Finding the share of Ga replaced by Al that gives GaN (zinc blende) a target volume per atom

Using r2SCAN in VASP, the share of Ga replaced by Al was adjusted from run to run to bring the volume per atom of GaN (zinc blende) to 11.17 Å³, within 0.05 Å³. The available settings are limited to 0, 25, 50, 75 and 100 %.

A first calculation at 75 % returns 10.66 Å³. Too low so far. To establish the direction, a second point is taken at 25 %, which yields 11.18 Å³. The result falls within the tolerance, which completes the search.